This entry searches for the pressure at which the band gap of SiCO4 (C2) is 7.663 eV, allowing 0.005 eV. PBE0@PBE calculations in GPAW supply the values. The crystal structures had been relaxed with PBEsol before these calculations. The calculations can be set up at 0, 2.5, 5 and 7.5 GPa, and at no other settings.

The run at 0 GPa comes out at 7.757 eV. The starting point was the extreme setting, and the value it produced was too high. Because no setting lies further out, the remaining candidates are all on one side. Running 5 GPa gives 7.693 eV. The straight line through the two latest points crosses the target at roughly 7.3 GPa. At 7.5 GPa, the nearest setting, the value is 7.661 eV. With this result inside the tolerance, the search is complete after three runs.